The question addressed is at which biaxial strain in the (0001) plane the strain normal to the plane of Cd4TeSe2S (P3m1) comes to -0.95 %, within 0.09 %. It is answered with Stillinger-Weber calculations in LAMMPS 22 Jul 2025. Runs are possible only at the following settings: -1.5, -0.75, +0.75 and +1.5 %.

A value of 0.46 % results from the initial run at -0.75 %. The value obtained so far is too high. Since a crystal that is stretched in a plane usually gets thinner across it, +0.75 % was run next, and -0.46 % was obtained.

A linear estimate from the last two runs places the target at about +1.55 %. The run is made at +1.5 %, the nearest available setting, and gives -0.91 %. This lies within the tolerance of the target, and the search is stopped here.